Our goal was a minimum direct gap of 1.85 eV, within 0.01 eV, for ZrHf2S6 (R-3). The question was which biaxial strain in the (0001) plane gave this, and we found out by calculation with r2SCAN in VASP 6.6.1. Before these calculations, the crystal structures had been relaxed with PBE+D3(BJ). We restricted ourselves to -1, 0, +1 and +2 %, because no calculations could be carried out at any other setting.

As a starting point we chose +1 %. The result was 1.82 eV. We were below the target and did not yet know the direction, so we tested -1 %. The result was 1.73 eV. A linear estimate from the last two runs put the target near +1.7 %. We used +2 %, the closest setting we could take, and obtained 1.85 eV. With 1.85 eV at +2 %, we had reached the target of 1.85 eV. The search took three runs.